A target Young's modulus among crystals that contain zinc

The goal is to find, among 9 crystals that contain zinc, one with a Young's modulus of 89.2 GPa to within 7.0 GPa. We compute the Young's modulus candidate by candidate, using SevenNet-0 in SevenNet 0.13.0.

We can write down the mean nearest-neighbour distance for each candidate, since earlier calculations already give it:

```
candidate   structure  mean nearest-neighbour distance (Å)
ZnInNiSn         P3m1                                2.587
Zn5HgTe6           Cm                                2.689
TiZnO3           R-3c                                1.960
Zn2SiSnAs4       Ama2                                2.445
Mg6ZnSn        P4/mmm                                3.060
ZnCo3C          Pm-3m                                2.024
MgZnCd2Se4        R3m                                2.581
HfZn2PbO6          R3                                2.044
Zn4SO3          P-43m                                2.068
```

Here is what guides the choice: among crystals that contain zinc, a larger mean nearest-neighbour distance mostly goes with a lower Young's modulus, going by earlier results.

First up is ZnCo3C, at 207.4 GPa. The result exceeds the target, and the search turns to a larger mean nearest-neighbour distance. The choice is ZnInNiSn, at 2.587 Å, which yields 50.5 GPa. If the change between the last two results were linear, the target would sit at a mean nearest-neighbour distance of about 2.448 Å. Among those left, Zn2SiSnAs4 is closest at 2.445 Å. It gives 38.4 GPa. So Zn2SiSnAs4 is a step the wrong way, which tells us there's more to this than the mean nearest-neighbour distance. Since the value lies below the target, Zn4SO3 is chosen next for its smaller mean nearest-neighbour distance of 2.068 Å. It yields 90.0 GPa. This is the crystal that meets 89.2 GPa, and we stop.